At which biaxial strain in the (111) plane does the volume per atom of CdTe (zinc blende) reach 34.70 Å³, within 0.05 Å³? r2SCAN+D3(BJ) calculations in VASP 6.6.1 answer this. Calculations are available only at the following settings: 0, +0.75, +1.5 and +2.25 %.

The run at +0.75 % comes first and gives 35.00 Å³. It is known that stretching a crystal usually gives it more volume. As the value is too high, the search moves to 0 % and obtains 34.69 Å³. The target of 34.70 Å³ is thus met within the tolerance, and the search stops here.